We look for the strain along [001] under uniaxial stress that brings the electronic permittivity of BiSbO4 (Cmmm) to 6.61, with a tolerance of 0.01, using PBE calculations in VASP 6.6.1. Calculations can only be run at the following settings: 0, +0.8, +1.6 and +2.4 %.

We start at 0 %, which gives 6.44. At the extreme setting the value is too low. With no setting further out to try, the search has to continue on the opposite side, and +1.6 % is the next candidate. Its result is 6.54. A straight line through the last two runs reaches the target at about +2.72 %. The nearest available setting is +2.4 %, which gives 6.61. This meets the target: at +2.4 %, the result is 6.61. The search took three runs.